We vary the share of Hf replaced by Zr for HfSe3 (P2_1/m). The goal is a density of 6.9 g/cm³, within 0.1 g/cm³. The calculations use HSE06+D3 in VASP. Only a fixed set of settings is available. These are 0, 25, 50, 75 and 100 %.

At 100 %, the first run gives 5.6 g/cm³. The first run sits at one end of the available settings. Its value is too low. Settings on one side remain to be tried. Next comes 50 %, with a result of 6.4 g/cm³. A straight line through the last two runs reaches the target at about 19 %. The nearest available setting is 25 %. It gives 6.8 g/cm³. The tolerance is met. The search took three runs in total.